Setting the volume per atom of WMo6 (Fmmm) through the biaxial strain in the (010) plane

At what biaxial strain in the (010) plane does WMo6 (Fmmm) reach a volume per atom of 15.215 Å³, to within 0.030 Å³? I run PET-MAD-S 1.6 calculations in UPET 0.3.1 to answer that. Keep in mind that the setup allows -3, -2, -1 and 0 % and nothing else.

Starting at 0 %, I get a value of 15.842 Å³. The value so far is too high. Since stretching a crystal usually gives it more volume, I move to −1 %, which gives 15.637 Å³.

A straight line through the last two runs reaches the target at about −3.1 %. The nearest setting available is −3 %, and it gives 15.214 Å³. This meets the target 15.215 Å³ within the tolerance, so no further runs are needed.